**Search among crystals of space group I-42m for a wanted degree of spin polarisation near the Fermi level**

Of 13 crystals of space group I-42m, which reaches a degree of spin polarisation near the Fermi level of 72.4 % (tolerance 2.0 %)? Each candidate is calculated in turn with PBEsol in VASP. Earlier calculations give the following volume per atom for the candidates.

```
candidate,volume per atom (Å³)
LaYFe2O6,10.78
Tl2NiSnTe4,28.37
ZrTl2NiTe4,28.85
CaRu2PbO6,11.66
FeAg2GeTe4,23.69
Cu2HgSnO4,13.70
FeCu2SnSe4,22.29
Cu3BiO4,11.54
SrEuTi2O6,11.67
MnAg2GeTe4,24.55
ScV2AgO6,10.20
LaTi2FeO6,11.02
CoCu2GeS4,17.47
```

Among crystals of space group I-42m, those with a larger volume per atom have mostly had a lower degree of spin polarisation near the Fermi level in earlier results. The choice follows this trend.

1. First candidate: Tl2NiSnTe4, with a degree of spin polarisation near the Fermi level of 16.7 %.
2. Since the value is below the target, ScV2AgO6 follows, with its smaller volume per atom of 10.20 Å³. It gives 73.4 %.

The target was 72.4 %, and this crystal meets it. Search stopped after two runs.